The aim was a transverse strain of 0.639 % for Cu2OF2 (I4_1/amd), within 0.030 %, by varying the strain along [001] under uniaxial stress. Calculations used PBEsol in GPAW. Only -2.4, -1.2, +1.2 and +2.4 % are available as settings for the runs.

The first run, at -1.2 %, gives 0.566 %. It is known that a crystal that is stretched in one direction usually shrinks across it. The result so far was too low, so the next setting was -2.4 %. This gave 0.641 %. The target was 0.639 %, and this result is within the tolerance. The search ended after two runs.